Maximum gap near the Fermi level among aluminium-doped crystals that contain selenium

Among 9 aluminium-doped crystals that contain selenium, the one sought has a maximum gap near the Fermi level of 1.923 eV, allowing 0.060 eV. Its maximum gap near the Fermi level is obtained candidate by candidate with HSE06 in the unnamed code.

Each candidate's change in volume per atom, taken from earlier calculations, is shown in the following table.

| candidate | crystal structure | defect | change in volume (%) |
|---|---|---|---|
| Pb7Se2S5 | P-1 | Al-doped, cell of 28 atoms | -0.30 |
| ScZrAgSe4 | Imma | Al-doped, cell of 28 atoms | -1.33 |
| Bi2SeO2 | I4/mmm | Al-doped, cell of 25 atoms | -0.10 |
| Ag2HgSiTe2Se2 | C2 | Al-doped, cell of 32 atoms | -0.60 |
| InCdAgSe3 | Cm | Al-doped, cell of 36 atoms | -0.43 |
| In5AgSe4S4 | P-42m | Al-doped, cell of 28 atoms | -1.76 |
| InAgSe2 | R-3m | Al-doped, cell of 28 atoms | -1.59 |
| InCuSiSe4 | I-4 | Al-doped, cell of 35 atoms | 0.07 |
| Zn4BeTe2Se3 | Imm2 | Al-doped, cell of 30 atoms | 1.33 |

For aluminium-doped crystals that contain selenium, earlier results show that the maximum gap near the Fermi level is mostly larger where the change in volume per atom is larger. This rule guides which candidate comes next.

The first candidate is Al-doped InCdAgSe3, with a maximum gap near the Fermi level of 0.683 eV.

With the result too low, Al-doped Zn4BeTe2Se3 is chosen for its larger change in volume per atom of 1.33 %. It returns 1.908 eV.

That value meets the target of 1.923 eV, so this crystal is the one looked for.